This section describes a search among 9 nitrogen vacancies in crystals that contain nitrogen for one whose defect formation energy equals 3.8 eV, within 0.1 eV. Each candidate is calculated individually with PBE+D3(BJ) in VASP 6.6.1. For all candidates, the outward shift of the neighbours has already been calculated. The values are collected below.

```json
[
  {"candidate": "ZrIN", "crystal structure": "R-3m", "defect": "N vacancy, cell of 23 atoms", "mean outward shift of neighbours (Å)": 0.049},
  {"candidate": "HfNCl", "crystal structure": "Pmmn", "defect": "N vacancy, cell of 23 atoms", "mean outward shift of neighbours (Å)": 0.035},
  {"candidate": "Sc3Se3N", "crystal structure": "P-62m", "defect": "N vacancy, cell of 27 atoms", "mean outward shift of neighbours (Å)": 0.216},
  {"candidate": "AlBPN", "crystal structure": "R3m", "defect": "N vacancy, cell of 27 atoms", "mean outward shift of neighbours (Å)": 0.068},
  {"candidate": "ZrBrN", "crystal structure": "Pmmn", "defect": "N vacancy, cell of 23 atoms", "mean outward shift of neighbours (Å)": 0.056},
  {"candidate": "AlB5P3N3", "crystal structure": "Cm", "defect": "N vacancy (site 2 of 3), cell of 35 atoms", "mean outward shift of neighbours (Å)": 0.211},
  {"candidate": "TiIN", "crystal structure": "Pmmn", "defect": "N vacancy, cell of 23 atoms", "mean outward shift of neighbours (Å)": 0.117},
  {"candidate": "ZrNCl", "crystal structure": "R-3m", "defect": "N vacancy, cell of 23 atoms", "mean outward shift of neighbours (Å)": 0.024},
  {"candidate": "HfTiN2Cl2", "crystal structure": "Pmm2", "defect": "N vacancy (site 1 of 2), cell of 23 atoms", "mean outward shift of neighbours (Å)": 0.084}
]
```

Earlier results for nitrogen vacancies in crystals that contain nitrogen show that those with a larger outward shift of the neighbours mostly have a lower defect formation energy. This relation is used to guide the choice of candidates.

The first calculation is carried out for the N vacancy in HfNCl and yields a defect formation energy of 4.5 eV.

The value lies above the target. The search therefore moves to the N vacancy in HfTiN2Cl2, whose outward shift of the neighbours of 0.084 Å is larger, and obtains 3.0 eV.

The straight line through the two latest results reaches the target at an outward shift of the neighbours near 0.058 Å. The N vacancy in ZrBrN, whose outward shift of the neighbours of 0.056 Å is the closest among those left, gives 3.8 eV.

This is the crystal that was sought, and the search concludes here.